We want the pressure at which InAgO2 (R-3m) has a mean nearest-neighbour distance of 2.03 Å, give or take 0.01 Å. To find it we run PBEsol calculations with Quantum ESPRESSO. What we have to work with is a fixed set of settings, namely 0, 4, 8 and 16 GPa.

First we try 0 GPa. That gives 2.09 Å.

What we have so far is too high. Physics helps here: pressure usually brings the atoms closer together. Following that, the next setting is 8 GPa, and it gives 2.06 Å.

Drawing a straight line through the last two points puts the target near 16.0 GPa, so we go to 16 GPa, the closest available setting, and get 2.03 Å.

That result is within the tolerance, and the search ends.